Sought among 12 crystals of three elements: a c-axis phonon-limited hole mobility at 300 K of 224 cm²/(V s), within 9 cm²/(V s). Candidates are calculated one at a time with PBEsol in Quantum ESPRESSO. For the mobility, the bands were fitted to HSE06 in VASP, and the electron–phonon couplings come from a GGA in Quantum ESPRESSO.

Each candidate's effective hole mass is already known from earlier calculations:

```
candidate        hole mass (mₑ)
Al2GaN3 (P3m1)             0.72
MgPbSe2 (R-3m)             0.25
LiBC (P6_3/mmc)            0.60
MgCdS2 (P3m1)              0.50
CdZnS2 (R3m)               0.33
ScAlN2 (P4/mmm)            0.27
ScIn2N3 (P-3m1)            0.40
LiScS2 (R-3m)              0.49
ZnBeS2 (P3m1)              0.55
GaInP2 (P-4m2)             0.16
BeHgS2 (R3m)               0.32
Ga3AsP2 (P3m1)             0.16
```

Previous results for crystals of three elements mostly pair a larger effective hole mass with a lower c-axis phonon-limited hole mobility at 300 K, and candidates are chosen accordingly. Starting with ZnBeS2: c-axis phonon-limited hole mobility at 300 K 37 cm²/(V s). Since the result falls short, the next pick has a smaller effective hole mass: GaInP2 at 0.16 mₑ, yielding 228 cm²/(V s). Match found after two runs: this crystal meets 224 cm²/(V s) within tolerance.